This entry records a search over share of Sb replaced by P for Al5In2Sb6As (Cm). The target is a shear modulus of 25.64 GPa, within 0.70 GPa, and each run is a PET-MAD-S 1.6 calculation in UPET. The available runs cover 0, 33.3, 50, 83.3 and 100 % and nothing in between.

At 100 % the result is 40.41 GPa. My first run used a setting at one end of the available range, and the value came out too high. That left only the settings on one side. I ran 83.3 % next, and it gave 37.35 GPa. The linear estimate from the last two points is 19 %. I take 33.3 % as the nearest available setting. It gives 30.49 GPa. That moved toward the target without reaching it. Next is 0 %, further on, which gives 26.08 GPa. So the answer is 0 %, where the value is 26.08 GPa, close enough to 25.64 GPa. I needed four runs.